The search covers 11 crystals of space group P4_2/mmc, with a target transverse speed of sound of 1.24 km/s and a tolerance of 0.05 km/s. Calculations are made with r2SCAN in VASP 6.6.1, one candidate at a time. Known values of the mean atomic mass for all candidates are as follows.

| candidate | mean atomic mass (u) |
|---|---|
| CuO | 39.8 |
| PtS | 113.6 |
| PtSe | 137.0 |
| SnSe | 98.8 |
| PdSe | 92.7 |
| PdS | 69.2 |
| NiS | 45.4 |
| AgO | 61.9 |
| PbO | 111.6 |
| NiO | 37.3 |
| PdO | 61.2 |

Earlier results for crystals of space group P4_2/mmc show that those with a higher mean atomic mass mostly have a lower transverse speed of sound. This is used to guide the choice of candidates.

The search starts with CuO, for which 1.92 km/s is obtained. Since the value is too high, PdS is calculated next for its higher mean atomic mass of 69.2 u. The result is 1.88 km/s. Too high. A higher mean atomic mass is chosen next, that of PbO (111.6 u), which yields 1.25 km/s. The crystal sought is thus identified after three runs.